The question here is at which biaxial strain in the (0001) plane the volume per atom of Zr3Hf (P6_3/mmc) reaches 22.05 Å³, within 0.04 Å³, and we answer it with PET-OMAD-S calculations in UPET 0.3.1. Now, runs can be done at -1.6, -0.8, 0, +0.8 and +1.6 %, but not at any other setting.

The first run is at 0 %, and it comes out at 22.27 Å³.

The value so far is too high, and since stretching a crystal usually gives it more volume, the next setting to try is -1.6 %, which gives 21.86 Å³.

A straight line through the last two runs reaches the target at about -0.86 %. The nearest setting we can use is -0.8 %, and it gives 22.06 Å³.

This lands close enough to 22.05 Å³, so we are done after three runs.

Putting it all in one place, the table shows the runs from above in the same order as they were carried out.

```
strain (%)  volume per atom (Å³)
0                          22.27
-1.6                       21.86
-0.8                       22.06
```